Using MACE-MPA-0 in MACE, we look for the pressure at which Si3Ge2 (Cm) has a volume per atom of 20.7 Å³, give or take 0.1 Å³. We can only run the calculation at 0, 1, 2 and 3 GPa.

Our first run is at 1 GPa and gives 21.2 Å³. So far the result is too high. We know that pressure lowers the volume per atom, and that points the search toward 2 GPa. The run with 2 GPa gave 21.0 Å³. A straight line through the last two runs reaches the target at about 3.5 GPa. The nearest available setting is 3 GPa, which gives 20.7 Å³. With that, the result is within the tolerance and the search is done.